This section follows a search for the biaxial strain in the (0001) plane that gives ZnCuS2 (P3m1) a Fermi velocity of 3.304 ×10⁵ m/s, within 0.020 ×10⁵ m/s, the Fermi velocity being calculated with PBE in VASP. Runs are possible at no settings other than 0, +1, +2 and +3 %, so the question can be answered only to within the spacing of this set.

The first run, at +1 %, gives 3.601 ×10⁵ m/s. This is too high, and since a single run does not show which way to go, a second run is made at +2 %. It gives 3.478 ×10⁵ m/s.

A linear estimate from the last two results places the target at about +3.4 %, so the next run is made at +3 %, the closest setting available, and gives 3.298 ×10⁵ m/s. This lies within the tolerance, and the search ends here.